Target: a band gap of 1.68 eV, within 0.02 eV, for GaN (wurtzite). Setting varied: biaxial strain in the (0001) plane. Method: AM05 in SIESTA. Calculations are available only at -2, -1, 0, +1 and +2 %.

A first calculation at 0 % returns 1.92 eV. This is too high, and a single run does not show which way to go. A second run at -2 % gives 1.98 eV. The direction was wrong. At +1 %, on the other side, the value is 1.81 eV. Right direction, not far enough. The run at +2 % gives 1.67 eV. That result meets the target of 1.68 eV within the tolerance. The search stops after four runs. Between the runs, interpolation gives about +1.93 % for a value of exactly 1.68 eV.

All runs described above are listed below in the order they were made.

| strain (%) | band gap (eV) |
|---|---|
| 0 | 1.92 |
| -2 | 1.98 |
| 1 | 1.81 |
| 2 | 1.67 |